**Screening films with (001) faces for a target electron affinity**

We look among 13 films with (001) faces for one with an electron affinity of 3.725 eV, within 0.100 eV. The electron affinity is calculated for one candidate at a time, with PBEsol in Quantum ESPRESSO 7.5.

Earlier calculations provide the following values of band gap.

```
candidate        crystal structure             film  band gap (eV)
LiAlO2(001)               P4_12_12            7.8 Å            3.8
TiO2(001)                   rutile            5.9 Å            2.7
MgTa2O6(001)              P4_2/mnm            4.6 Å            1.6
CaSe(001)                rock salt            8.8 Å            2.1
C(001)                        Ia-3  6.7 Å, H-capped            2.6
ZrO2(001)                 P4_2/mnm            9.7 Å            3.8
TiCu4S4(001)                 I-42m           15.7 Å            0.9
BeO(001)                  P4_2/mnm            5.4 Å            5.4
RbTcO4(001)                 I4_1/a            6.5 Å            3.7
Hg2P3Cl(001)                  C2/c            3.7 Å            1.9
Al2Ga2SiO8(001)               C2/m            7.4 Å            1.7
Ti2GeO6(001)                    C2            5.9 Å            3.4
RbCl(001)                rock salt            9.8 Å            4.8
```

This trend holds for films with (001) faces in earlier results: a larger band gap mostly means a smaller electron affinity. It guides the next choice.

For BeO(001), the first candidate, the electron affinity is 1.744 eV. Since this is too low, a crystal with a smaller band gap is taken next: RbTcO4(001), with a band gap of 3.7 eV, which gives 3.786 eV. The result is close enough to 3.725 eV, so this is the crystal looked for.